Our target is a minimum direct gap of 0.93 eV for WMoSeS3 (P3m1), within 0.02 eV. We vary the biaxial strain in the (0001) plane and calculate each setting with PBE+D3(BJ) in GPAW. We restrict the search to -1.6, -0.8, 0, +0.8 and +1.6 %, since the setup allows runs at these settings only.

The first result is 1.12 eV, at 0 %. Too high so far. To learn which way to go, we add a run at +1.6 %, which gives 0.93 eV. This falls within the tolerance, which completes the search in two runs.